# Search over thickness of a hydrogen-capped film with (10-10) faces for a target ionisation energy of Ge (P6_3/mmc)

The aim is an ionisation energy of 4.45 eV for Ge (P6_3/mmc), within 0.03 eV, and the thickness of a hydrogen-capped film with (10-10) faces needed for it is determined by calculation (PBEsol, Quantum ESPRESSO 7.5). The runs are limited to 3.5, 6.9, 10.4 and 13.9 Å, and no other settings can be calculated.

A first run was made at 13.9 Å, giving 4.20 eV.

The first run used an extreme setting and gave too low a value. The search can therefore proceed in one direction only, and 10.4 Å is selected next. The result is 4.28 eV.

The next run was made further along, at 6.9 Å, because the last step had not gone far enough. It gave 4.44 eV.

As the target is reached within the tolerance, the search is stopped. Three runs were made in all.

All completed runs are given in the following table, listed in the order in which they were made.

| thickness (Å) | ionisation energy (eV) |
|---|---|
| 13.9 | 4.20 |
| 10.4 | 4.28 |
| 6.9 | 4.44 |